**Mean nearest-neighbour distance of Cs3I2Br (C2/m) as a function of pressure**

Cs3I2Br (C2/m): the pressure that gives a mean nearest-neighbour distance of 3.6587 Å within 0.0100 Å is sought. Each run uses PET-OMAD-S in UPET 0.3.1. Only 0, 1.5, 3 and 6 GPa are open for calculation.

Starting at 0 GPa: 3.7621 Å. As pressure usually brings the atoms closer together, a value that is too high calls for a step toward 1.5 GPa. That run gives 3.6542 Å. Close enough to the target of 3.6587 Å. Search finished.